We have been working through 9 crystals that contain mercury to find one with a formation energy of -0.2942 eV/atom, within 0.0300 eV/atom, by calculating the formation energy of each candidate in turn with LDA in SIESTA 5.4.2.

Previous calculations provide the volume per atom for all candidates, which are summarised in the table that follows.

```
candidate,volume per atom (Å³)
HgPbS2 (R-3m),22.34
Sr2HgPdO4 (P4/mmm),16.71
CdHgTeSe (R3m),30.64
Hg6Se5S (P3m1),27.00
Zn2HgSe3 (Immm),19.80
InHgO (P4/mmm),17.83
HgCdTe2 (P3m1),33.51
FeHgPd2O4 (C2/m),12.38
ZnHg2TeSe2 (Immm),22.27
```

The selection was guided by the trend seen earlier for crystals that contain mercury, in which a larger volume per atom mostly comes with a higher formation energy.

Our starting point was Sr2HgPdO4, for which the calculation gave -1.8518 eV/atom.

This is too low, so we turned next to a crystal with a larger volume per atom, namely HgCdTe2, whose volume per atom is 33.51 Å³. It gave -0.1968 eV/atom.

A linear estimate from the latest two points places the target at a volume per atom of about 32.52 Å³, and CdHgTeSe, whose volume per atom of 30.64 Å³ is closest among those left, gave -0.2805 eV/atom.

With this result the sought crystal had been found, and no further candidates were examined.